The aim is to find the biaxial strain in its plane at which the mean nearest-neighbour distance of MoS2 (single layer) reaches 2.3792 Å, within 0.0010 Å. Calculations with LDA in CP2K answer this. Only the settings -1.2, 0, +1.2 and +2.4 % are accessible in the calculations.

Starting at 0 %, the calculation returns 2.3862 Å. The last result was too high. The correction follows from the fact that stretching a crystal usually moves its atoms apart. The next run was made at -1.2 %. This gave 2.3786 Å.

With this result, the target of 2.3792 Å is met within the tolerance. The search is complete. Interpolation between the calculated points gives about -1.11 % for exactly 2.3792 Å.